**Maximum zone-centre phonon frequency without LO shift of SiO2 (P3_221) as a function of shear strain between [1-100] and [0001]**

Sought: the shear strain between [1-100] and [0001] that gives SiO2 (P3_221) a maximum zone-centre phonon frequency without LO shift of 1141 cm⁻¹ ± 1 cm⁻¹. Method: PBEsol. Program: the unnamed code. Calculations are available only at 0, +2.25, +4.5 and +6.75 %.

The first run, at 0 %, gives 1134 cm⁻¹. Run 1 was placed at a boundary setting and returned a value below the target. All remaining candidates lie on one side of it. The next run, at +4.5 %, returned 1149 cm⁻¹. The straight line through the previous two results meets the target at roughly +2.1 %, so the next run is at +2.25 %, the closest setting available. It gives 1140 cm⁻¹. This is within the tolerance of the target, and the search ends.

The following table lists all runs, ordered by time of execution.

```
strain (%),"max. phonon at Γ, no LO shift (cm⁻¹)"
0,1134
4.5,1149
2.25,1140
```